I looked for one of 8 crystals of space group Imm2 with a maximum zone-centre phonon frequency without LO shift of 422.8 cm⁻¹ within 20.0 cm⁻¹, calculating the candidates one by one with PET-OMat-S+D3(BJ) in UPET.

The table below gives the mean nearest-neighbour distance for each candidate, taken from earlier calculations.

| candidate | mean nearest-neighbour distance (Å) |
|---|---|
| Zr3Ge3N8 | 1.970 |
| AlIn2As3 | 2.517 |
| W2TeS3 | 2.459 |
| Hf3Si3N8 | 1.813 |
| Al2InSbAs2 | 2.523 |
| ZnHg4Te5 | 2.758 |
| AlGa2Sb2As | 2.569 |
| B3AsP2 | 1.962 |

Among crystals of space group Imm2, a larger mean nearest-neighbour distance usually goes with a lower maximum zone-centre phonon frequency without LO shift, at least in earlier results. That steered which candidates I picked. The first candidate was ZnHg4Te5, with a maximum zone-centre phonon frequency without LO shift of 173.9 cm⁻¹. With the result too low, I turned to AlIn2As3, which has a smaller mean nearest-neighbour distance (2.517 Å), and obtained 341.7 cm⁻¹. A linear estimate based on the last two runs points to a mean nearest-neighbour distance of about 2.401 Å, so I took W2TeS3, whose mean nearest-neighbour distance of 2.459 Å is the nearest remaining. It gave 418.5 cm⁻¹. So this is the crystal in question, and the search ended after three runs.